This search asks which biaxial strain in the (001) plane gives MgZn3Te4 (Amm2) a mean nearest-neighbour distance of 2.6979 Å, within 0.0010 Å. The calculations are done with PET-OMat-S in UPET 0.3.1. Runs can be done at -0.75, 0, +0.75 and +1.5 %, but not at any setting in between or beyond.

The first run, at 0 %, gives 2.6945 Å. So far the value is too low. Since stretching a crystal usually moves its atoms apart, the next setting to try is +1.5 %, which gives 2.7055 Å.

A straight line through the last two runs reaches the target at about +0.46 %. The nearest available setting is +0.75 %, which gives 2.7001 Å. The target of 2.6979 Å sits between the results of two neighbouring settings, 0 % and +0.75 %, but neither result is close enough. +0.75 % is the nearer of the two, with 2.7001 Å. Joining the two results with a straight line gives an estimate of about +0.46 %.

The following table gathers the runs above, listed in the sequence in which they were performed.

| strain (%) | mean nearest-neighbour distance (Å) |
|---|---|
| 0 | 2.6945 |
| 1.5 | 2.7055 |
| 0.75 | 2.7001 |